**Finding the pressure that gives TaCrC2 (P-6m2) its desired density**

The aim here is to find the pressure at which TaCrC2 (P-6m2) attains a density of 9.407 g/cm³, to within 0.030 g/cm³. The answer comes from calculations with CHGNet 0.3.0, run in the chgnet package. Within this study, a crystal can be computed at 0, 5, 10 and 20 GPa only.

An initial run is made at 0 GPa, and it gives 9.237 g/cm³.

It is well established that pressure raises the density. As the current result was too low, the setting 10 GPa was the sensible next choice, and it returned 9.584 g/cm³.

A straight line through the previous two results meets the target at approximately 4.9 GPa. Running at the nearest available setting, 5 GPa, gives 9.392 g/cm³.

With this result inside the tolerance, the search is complete after three runs.